Here the question is at which biaxial strain in the (0001) plane the basal-plane Drude plasma energy of Ti (hcp) comes to 3.69 eV (within 0.02 eV). Calculations with LDA in VASP provide the answer. All structures were taken from an earlier relaxation with PBEsol. Runs are available at -3.6, -2.4, -1.2 and 0 % and at no other settings.

At 0 %, the starting point, the result is 3.92 eV. Because the first run was already at a limit of the range and came out too high, the remaining choices all fall on one side. −1.2 % was next in line and produced 3.81 eV. The linear estimate based on the last two runs is about −2.5 %. Running at −2.4 %, the nearest setting on offer, gives 3.68 eV. The result falls within the tolerance, so this setting is the one we keep.

The table below lists all of the runs described above, in the order in which they were carried out.

```json
[
  {"strain (%)": 0, "basal-plane Drude plasma energy (eV)": 3.92},
  {"strain (%)": -1.2, "basal-plane Drude plasma energy (eV)": 3.81},
  {"strain (%)": -2.4, "basal-plane Drude plasma energy (eV)": 3.68}
]
```